### Finding the strain along [0001] under uniaxial stress that gives InAg (P3m1) a target volume per atom

For InAg (P3m1), find the strain along [0001] under uniaxial stress that gives a volume per atom of 20.227 Å³, within 0.004 Å³. Method PBEsol, program GPAW. Settings other than -0.8, 0, +0.8 and +1.6 % cannot be run.

The first setting, +0.8 %, gives 20.304 Å³. Stretching a crystal usually gives it more volume. With the value too high, this points to -0.8 %, which gives 20.225 Å³. The target of 20.227 Å³ is met within tolerance, so the search stops here. Interpolated between the runs, the setting for exactly 20.227 Å³ is about -0.759 %.